We want the pressure at which the mean nearest-neighbour distance of MnB (Pnma) reaches 1.977 Å, within 0.001 Å. PET-OMat-S calculations in UPET 0.3.1 answer this. The runs exist for 0, 1.5, 3 and 4.5 GPa, and for no other settings.

We start at 0 GPa. The result is 1.987 Å.

Here pressure usually brings the atoms closer together. Our result is too high, so 1.5 GPa is the sensible next step. It yields 1.984 Å.

Fit a straight line to the last two points. It predicts the target at about 5.0 GPa. At 4.5 GPa, the nearest setting, we obtain 1.977 Å.

The result is within the tolerance, so no further run is needed.